Search over biaxial strain in the (001) plane for a specified minimum direct gap of Si5GeN8 (Pm)

Target for this series: a minimum direct gap of 5.696 eV for Si5GeN8 (Pm), within 0.010 eV, by adjusting the biaxial strain in the (001) plane. Calculations are done with HSE06@PBE in GPAW. The crystal structures were relaxed beforehand with PBE. It should be recorded that runs were possible at -1.5, -0.75, 0, +0.75 and +1.5 % and at no other settings.

Starting at -0.75 %, the calculation yielded 5.673 eV.
As the value is too low and the direction is not yet known, a second point was calculated at 0 %. The result was 5.622 eV.
The direction taken was wrong. The next calculation, at -1.5 % on the other side, gave 5.701 eV.
The target is thus met within the tolerance, and the search concludes.
Exactly 5.696 eV would correspond to approximately -1.366 %, by interpolation between the runs.